This entry seeks, among 13 films with (100) faces, one with an ionisation energy of 5.7 eV, within 0.2 eV. The ionisation energy is calculated for one candidate at a time with r2SCAN in GPAW. Structural relaxation preceded these calculations and was done with PBE.

The table lists the band gap for each candidate, known from earlier calculations.

| candidate | crystal structure | film | band gap (eV) |
|---|---|---|---|
| Ga2O3(100) | C2/m | 18.2 Å | 2.60 |
| AlGa4P5(100) | I-4 | 17.4 Å | 1.42 |
| HfO2(100) | P4_2/nmc | 9.0 Å | 3.61 |
| GeO2(100) | rutile | 8.9 Å | 2.47 |
| LiBeAs(100) | – | 9 Å, Li at the surface | 1.43 |
| HfGeO4(100) | Cmmm | 13.1 Å | 1.47 |
| Al5As2P3(100) | Imm2 | 4.0 Å | 2.51 |
| Ga3BiAs2(100) | I-4m2 | 8.5 Å | 0.50 |
| GaAlAs2(100) | Pmn2_1 | 8.1 Å | 1.87 |
| HfSiSe(100) | P4/nmm | 3.6 Å | 0.21 |
| K2PdAs2(100) | Cmcm | 6.6 Å | 0.80 |
| Al4GaP5(100) | I-4 | 17.4 Å | 1.17 |
| BeO(100) | P4_2/mnm | 4.6 Å | 6.08 |

Among films with (100) faces, a larger band gap has mostly gone with a higher ionisation energy in earlier results, and the search uses this to choose.

1. For GeO2(100), the first candidate, the calculation gives 8.9 eV.
2. With the result too high, HfSiSe(100) is chosen for its smaller band gap of 0.21 eV. It returns 5.0 eV.
3. The last two points, taken on a straight line, suggest a band gap of about 0.62 eV. The best remaining match is Ga3BiAs2(100), with 0.50 eV, and its result is 4.5 eV.
4. Contrary to the rule of thumb, Ga3BiAs2(100) lands further from the target. Other factors besides band gap play a part. With the result too low, HfGeO4(100) is chosen for its larger band gap of 1.47 eV. It returns 8.3 eV.
5. Joining the two latest results by a straight line points to a band gap of roughly 0.81 eV. K2PdAs2(100), with 0.80 eV, is nearest among those left and yields 1.8 eV.
6. From a linear estimate the target lies near a band gap of 1.20 eV. Among the candidates left, Al4GaP5(100) at 1.17 eV is closest. It returns 5.8 eV.

The search ends here, since this crystal meets the target of 5.7 eV.